In this section I try to find which of 13 crystals of space group P4/mmm has a maximum zone-centre phonon frequency without LO shift of 257 cm⁻¹ to within 20 cm⁻¹, calculating the maximum zone-centre phonon frequency without LO shift of one candidate after another with PET-OMat-S in UPET 0.3.1.

The mean atomic mass of every candidate is already known and is listed in the table below.

| candidate | mean atomic mass (u) |
|---|---|
| LuGa2Pt | 127.4 |
| Mg6AgAu | 56.3 |
| MnNi6Pt5 | 115.2 |
| La2NiGeO6 | 50.5 |
| NbCo2Rh | 78.4 |
| MnCd2 | 93.3 |
| LaHfN2 | 86.4 |
| TiTaAl2 | 70.7 |
| Ni2HgSi | 86.5 |
| Sr2MnCoO6 | 38.5 |
| VPb2SbO6 | 68.3 |
| Co2NiPt | 92.9 |
| Sr2NbVO6 | 41.5 |

Previous results for crystals of space group P4/mmm reveal a tendency for a higher mean atomic mass to accompany a lower maximum zone-centre phonon frequency without LO shift, and the candidates were chosen with this in mind.

Starting with Mg6AgAu, the maximum zone-centre phonon frequency without LO shift comes out as 296 cm⁻¹. Because the last result is too high, VPb2SbO6 was taken next, as its mean atomic mass of 68.3 u is higher, and the calculation gives 649 cm⁻¹. Contrary to the rule of thumb, the result for VPb2SbO6 went away from the target, showing that the mean atomic mass is not all that counts, and so the search carries on. Since the result is too high, I chose a crystal with a higher mean atomic mass next, namely MnNi6Pt5 (115.2 u), and it gives 254 cm⁻¹. That is within the tolerance, which identifies this crystal as the one being searched for.